# Which biaxial strain in the (0001) plane gives Ta3V8W (R3m) the desired density

We seek the biaxial strain in the (0001) plane that brings the density of Ta3V8W (R3m) to 10.77 g/cm³. The tolerance is 0.02 g/cm³. Calculations use PBE in VASP. Calculations are available only at -2.4, -1.2, 0, +1.2 and +2.4 %.

The first run, at +2.4 %, gives 10.31 g/cm³. Because stretching a crystal usually lowers its density, a result that is too low points to 0 %. That setting gives 10.53 g/cm³.

A linear estimate from the last two runs gives about -2.6 %. We run at -2.4 %, the closest setting, and obtain 10.77 g/cm³. The tolerance is met, and the search ends here.